Calculations with AM05 in SIESTA are used to find, among 14 crystals that contain gallium, one whose band gap is 1.4 eV within 0.1 eV. Candidates are taken one at a time. Each structure had first been relaxed with r2SCAN.

The mean atomic mass of each candidate is already known and is listed below.

```
candidate          mean atomic mass (u)
ZnAl3GaCdO8 (R3m)                    33
V2GaC (P6_3/mmc)                     46
GaN (wurtzite)                       42
Al4GaSb5 (Imm2)                      79
Ga6AsN5 (Cm)                         47
GaAlP2 (Pmc2_1)                      40
Sc2GaInO6 (R3)                       37
AlGa2InP2N2 (P2)                     46
AlGaIn3P5 (Imm2)                     60
Ga2InAsP2 (Cc)                       65
AlGa2Sb3 (Cm)                        89
Mg2Al3GaO8 (R-3m)                    23
Ga4SbAs2N (Pmm2)                     71
GaNi5As (P4/mmm)                     63
```

For crystals that contain gallium, previous results indicate that the mean atomic mass and the band gap tend to move in opposite directions, a higher mean atomic mass mostly accompanying a smaller band gap. The next candidate is chosen with this in mind. For V2GaC, the first candidate, the band gap comes out at 0.0 eV. Since the result falls short of the target, ZnAl3GaCdO8 is chosen next for its lower mean atomic mass of 33 u. Its value is 3.0 eV. A linear estimate based on the last two results puts the required mean atomic mass at about 40 u. The nearest candidate left is GaAlP2, with 40 u, and the calculation gives 1.4 eV. The crystal sought has therefore been found, after three runs.